Among 14 crystals that contain indium, I searched for the one whose bulk modulus is 81.9 GPa, with a tolerance of 5.0 GPa. I calculated the bulk modulus for each candidate in turn using PBE in VASP.

The following table shows the formation energy of the candidates, as known from earlier calculations.

```
candidate,structure,formation energy (eV/atom)
Y2InN3,P-3m1,-1.0608
Sc2InCuO4,P-6m2,-2.4174
LaIn2Sn,P4/mmm,-0.5375
Ga2InP3,P6_3mc,-0.3190
In2CO,P3m1,-0.0830
Sc2GaInN4,Cmmm,-0.8060
Sc3AlIn2N6,C2/m,-0.9599
La3InB,Pm-3m,-0.1802
ZnIn4CdO8,F-43m,-1.4768
InS,rock salt,-0.3962
Sc2GaInN4,I4/mmm,-0.7987
GaIn3SbP3,R3m,-0.1820
GaInAsN,Pmm2,0.0287
ScAl2InO6,P-3m1,-2.7693
```

I chose the next candidate based on earlier results for crystals that contain indium, where a higher formation energy usually comes with a lower bulk modulus. For Sc2InCuO4, the first candidate, I got a bulk modulus of 123.6 GPa. Because the result was too high, I looked for a higher formation energy and chose ZnIn4CdO8 at -1.4768 eV/atom. I got 129.1 GPa. With ZnIn4CdO8, the search moved away from the target instead of closer, so the formation energy is not all that counts. I still went on with the search. To bring the result down, I went to Sc2GaInN4 (I4/mmm), which has a higher formation energy (-0.7987 eV/atom). Its result was 184.9 GPa. Against my expectation, Sc2GaInN4 (I4/mmm) moved the result away from the target. So other things besides the formation energy must play a role, and I carried on. Since the result was above the target, I moved to a higher formation energy and tried GaInAsN (0.0287 eV/atom), which gave 81.2 GPa. I took this crystal as the answer, having made four runs.